# Which of the crystals of two elements meets a target elastic constant C44

Target: an elastic constant C44 of 33.14 GPa, within 6.00 GPa. Candidates: 13 crystals of two elements. Method: LAK in VASP 6.6.1, one calculation per candidate. The table below shows each candidate's mean nearest-neighbour distance, as found in earlier calculations.

| candidate | structure | mean nearest-neighbour distance (Å) |
|---|---|---|
| FeSi | P2_13 | 2.273 |
| HfC | rock salt | 2.331 |
| LiMg | CsCl type | 2.963 |
| BAs | zinc blende | 2.091 |
| HgS | zinc blende | 2.618 |
| Si3Sn | P-4m2 | 2.459 |
| ZrO2 | fluorite | 2.224 |
| CdS | zinc blende | 2.587 |
| SnC | zinc blende | 2.208 |
| WO3 | ReO3 type | 1.908 |
| InN | zinc blende | 2.191 |
| InAs | zinc blende | 2.691 |
| HfO2 | fluorite | 2.196 |

For crystals of two elements, earlier data suggest the mean nearest-neighbour distance and the elastic constant C44 mostly move in opposite directions: a larger mean nearest-neighbour distance usually means a lower elastic constant C44. This steers the search.

The first candidate is FeSi, with an elastic constant C44 of 178.20 GPa.

The result is above the target. Moving to a larger mean nearest-neighbour distance, we try LiMg (2.963 Å), which gives 30.50 GPa.

With 30.50 GPa, the crystal LiMg meets the target. That took two runs in total.